Tuning the mean nearest-neighbour distance of AlP (wurtzite) by thickness of a film with (10-10) faces

We looked for the thickness of a film with (10-10) faces at which AlP (wurtzite) has a mean nearest-neighbour distance of 2.347 Å, to within 0.002 Å, using PBE in GPAW. Runs were only possible at 6.7, 10.1, 13.5 and 16.8 Å.

A first run was made at 10.1 Å and gave 2.337 Å. The value fell short of the target. To find the direction, we added a run at 6.7 Å and obtained 2.318 Å.

Wrong direction. We switched to the other side with a run at 16.8 Å, which gave 2.356 Å. Since the target fell between the values at 10.1 Å and 16.8 Å, we tried 13.5 Å, which lies between them, and got 2.348 Å. This was close enough to 2.347 Å, which ended the search after four runs.

The table below lists every run in the order it was carried out.

```
thickness (Å)	mean nearest-neighbour distance (Å)
10.1	2.337
6.7	2.318
16.8	2.356
13.5	2.348
```